# Searching crystals of space group P6_3mc for a given band gap

Problem: which of the 10 crystals of space group P6_3mc has a band gap of 2.5 eV, to within 0.1 eV? The band gap is calculated with PBEsol in GPAW 26.7.0, one candidate at a time. Before these calculations, the structures were relaxed with PBE.

The candidates are listed below with their mean atomic mass, which is known beforehand.

```
candidate,mean atomic mass (u)
GaPb3PO7,70
TaCuS2,77
SrIn2SbP,94
MgBeSe2,48
NbTlSi2,88
ScGaAu,104
ZnCdTe2,108
ZrSiO4,31
ZrSi2C3,31
ZnPbTe2,132
```

For crystals of space group P6_3mc, earlier results show the band gap is mostly smaller where the mean atomic mass is higher. That points the way.

The calculation for NbTlSi2, taken first, gives 0.0 eV.

The result is too low, so a crystal with a lower mean atomic mass comes next: ZrSiO4, with a mean atomic mass of 31 u. It gives 5.0 eV.

From the last two results, a straight line places the target at about 60 u in mean atomic mass. We take GaPb3PO7 (70 u) and obtain 2.5 eV.

That is close enough to the target, so this crystal is the answer.